Which of 11 crystals of space group P2_1/m has a band gap of 6.779 eV, within 0.200 eV? Candidates are calculated one by one with HSE06@PBE in GPAW 26.7.0. All structures were relaxed with PBE before these calculations.

The table lists the known mean atomic mass of each candidate.

```
candidate    mean atomic mass (u)
ZrHfS4                       66.3
Ge2SiN4                      32.8
BaSrZn2N2F2                  52.7
Ga2AsP                       61.3
NaHO                         13.3
LaLuSe3                     110.2
RbPH2O4                      22.8
LaLuO3                       72.4
LaBO3                        39.5
ZrHfSe4                      97.6
LaLuS3                       82.0
```

For crystals of space group P2_1/m, a higher mean atomic mass has mostly gone with a smaller band gap in earlier results. That trend steers the selection.

Starting point ZrHfSe4, result 1.465 eV. Result too low. Next candidate RbPH2O4, mean atomic mass 22.8 u, lower than before. Result 6.768 eV. The result is close enough to 6.779 eV, so this crystal is the one. Search finished.